Suppose we need the in-plane stress of ZrTaSi2 (R-3m) to be 1.98 GPa, within 0.20 GPa. Calculations with PBEsol in the unnamed code tell us which biaxial strain in the (0001) plane achieves this. Calculations are available only at the following settings: -2, -1, +1 and +2 %.

The search opens with a run at -1 %, which gives -1.15 GPa. With the result too low, we can rely on a simple physical fact: more stretching needs more tensile stress. The setting that this suggests next is +2 %, and it gives 2.02 GPa. Since this agrees with 1.98 GPa within the tolerance, the search is complete after two runs. If exactly 1.98 GPa is wanted, interpolation between the runs suggests about +1.96 %.